Among crystals that contain magnesium, one with the right minimum direct gap

One by one, 13 crystals that contain magnesium can be calculated with PBEsol in GPAW. The question is which of them has a minimum direct gap of 1.16 eV, within 0.10 eV.

From earlier calculations, the volume per atom of each candidate is already known:

| candidate | structure | volume per atom (Å³) |
|---|---|---|
| MgTiAu2Ge2 | R3m | 18.9 |
| Mg3Te2Se | P-6m2 | 24.3 |
| Mg2ZrHfO6 | P4/mmm | 13.4 |
| CaMgCl4 | P4/mmm | 22.5 |
| Mg2ZnHgTe4 | Cm | 32.2 |
| Mg2ZnCdO4 | Pm | 12.8 |
| MgZnSi2O6 | R3 | 9.0 |
| MgZnSeS | Pmm2 | 22.5 |
| MgHg2S3 | P3m1 | 24.5 |
| MgPb2Se3 | P-3m1 | 25.7 |
| MgCdSeS | Pmm2 | 25.2 |
| Mg2SeS | R3m | 24.3 |
| Mg2ZnO3 | P-3m1 | 9.5 |

The search is guided by earlier results for crystals that contain magnesium, in which a larger volume per atom usually came with a smaller minimum direct gap.

1. For Mg2ZnCdO4, the first candidate, the result is 1.41 eV.
2. That is too high, so the next candidate should have a larger volume per atom: Mg2ZrHfO6, at 13.4 Å³. It gives 1.11 eV.

That matches the target of 1.16 eV within the tolerance, so the search ends with this crystal.